Among 14 crystals that contain oxygen, the one with an elastic constant C44 of 21 GPa, within 3 GPa, was sought by calculating one candidate after another with PBE in SIESTA.

Known from earlier work, the formation energy of each candidate appears in the table below.

| candidate | formation energy (eV/atom) |
|---|---|
| LiBiO3 (R-3) | −1.09 |
| Rb2MoO4 (spinel) | −2.15 |
| ZnCuO2 (R3m) | −1.00 |
| LiHgO (P4/mmm) | −0.98 |
| MoSeO2 (P4/mmm) | −1.32 |
| CaZnO2 (P-6m2) | −2.12 |
| Na2Sn2O3 (R-3m) | −1.30 |
| BaSrHf2O6 (Fm-3m) | −3.46 |
| CaCuO2 (P4/mmm) | −1.85 |
| ScGaO3 (R32) | −2.75 |
| Sr2ZrPbO6 (Fm-3m) | −2.57 |
| CsAu3O2 (P-3m1) | −0.40 |
| Sc2BiBrO4 (P4/mmm) | −2.47 |
| TiInO3 (cubic perovskite) | −2.16 |

The choice of candidates was guided by a trend seen earlier for crystals that contain oxygen: where the formation energy is higher, the elastic constant C44 is mostly lower. The search begins with BaSrHf2O6, which gives an elastic constant C44 of 89 GPa. The value is too high, which points to a crystal with a higher formation energy, and MoSeO2, whose formation energy is −1.32 eV/atom, yields 31 GPa. Drawing a straight line through the last two points gives a formation energy of roughly −0.95 eV/atom for the target, and the nearest remaining candidate, LiHgO (−0.98 eV/atom), yields 22 GPa. This is the crystal that was sought, and the search ends here.